# A search of crystals of the Cu3Au type for a specified maximum atomic spin moment

The task was to identify which of 9 crystals of the Cu3Au type has a maximum atomic spin moment of 4.1 μB within 0.1 μB. The maximum atomic spin moment was computed successively for individual candidates with r2SCAN in VASP 6.6.1.

As a starting point, the table below lists the mean nearest-neighbour distance of each candidate as obtained in earlier calculations.

| candidate | mean nearest-neighbour distance (Å) |
|---|---|
| MnCo3 | 2.55 |
| Co3Au | 2.62 |
| AlNi3 | 2.49 |
| Ni3Au | 2.59 |
| Co3Ni | 2.47 |
| MnAg3 | 2.89 |
| AlFe3 | 2.57 |
| MnPd3 | 2.76 |
| MnFe3 | 2.62 |

Earlier results establish a tendency within crystals of the Cu3Au type: those with a larger mean nearest-neighbour distance mostly have a larger maximum atomic spin moment. The candidates were chosen with this in mind. The search started with MnCo3, whose maximum atomic spin moment comes out as 3.6 μB. The value lies below the target. The next candidate, Ni3Au, has a larger mean nearest-neighbour distance of 2.59 Å and gives 0.7 μB. The value for Ni3Au departs further from the target, against the expected trend, so the mean nearest-neighbour distance evidently does not determine the outcome alone. To raise the result, we selected a crystal with a larger mean nearest-neighbour distance: MnAg3, at 2.89 Å. Its calculation yields 4.3 μB. To lower the result, we selected a crystal with a smaller mean nearest-neighbour distance: MnPd3, at 2.76 Å. Its calculation yields 4.1 μB. The result lies within the tolerance, and this crystal is therefore the one sought.